Which of 12 crystals that contain yttrium has a band gap of 3.805 eV, within 0.200 eV? Candidates are calculated one by one, using r2SCAN in GPAW. Each candidate's mean atomic mass is known in advance, as shown here.

```
candidate  structure  mean atomic mass (u)
Y2O3            Pccn                    45
YScIn2N4       I-4m2                    52
LuYTa2O8          C2                    63
Y4ZrHfO10       Amm2                    49
YNbO4           Imm2                    41
LaYAl2O6          R3                    38
YAlNi          P-62m                    58
Y2MgAu2Sn       P3m1                   119
Y2GaInSe6      P-3m1                    84
YCu        CsCl type                    76
CaY2Se4       spinel                    76
Y2O3           P-3m1                    45
```

Among crystals that contain yttrium, a higher mean atomic mass has generally gone with a smaller band gap in earlier results, and the search is steered accordingly. We began with YScIn2N4, which gives 1.577 eV. The value falls short of the target. We therefore moved to LaYAl2O6, whose mean atomic mass is lower at 38 u, and obtained 4.624 eV. From the last two results, a linear estimate puts the target at a mean atomic mass of roughly 42 u. Among those left, YNbO4 is nearest with 41 u. It yielded 4.379 eV. Since the value is too high, the search moves to a higher mean atomic mass and takes Y2O3 (Pccn) (45 u), which yields 3.674 eV. The result lies within tolerance of the target of 3.805 eV, so the search closes with this crystal.